This search goes through 12 crystals of three elements to find one with a formation energy of -1.933 eV/atom within 0.100 eV/atom. Candidates are calculated one by one using PBE in CP2K. Earlier calculations give the mean nearest-neighbour distance for each of the candidates, as listed below.

```
candidate	structure	mean nearest-neighbour distance (Å)
ZrHfO4	I4_1/a	2.0511
Cs6I4O	R-3c	3.3356
VW2Si6	Fmmm	2.5910
YGa2N3	P2_1/m	2.0050
In3Sb2As	Imm2	2.7553
LuYO3	P3m1	2.2549
NbWO4	P-42_1m	2.0013
ZrHfS4	P4/mmm	2.6936
Li6MoO6	R-3	1.9337
ScTaO4	P2/c	1.9551
Al4GaAs5	Imm2	2.4874
TiTaRu2	P4/mmm	2.6979
```

Within crystals of three elements, earlier results link the two properties. Crystals with a larger mean nearest-neighbour distance mostly have a higher formation energy, and we pick the next candidate with this in mind.

Our first candidate, YGa2N3, gives a formation energy of -0.599 eV/atom. Too high. We pick Li6MoO6, whose mean nearest-neighbour distance is smaller at 1.9337 Å, and obtain -1.997 eV/atom. This crystal meets the target of -1.933 eV/atom within the tolerance, so we stop after two runs.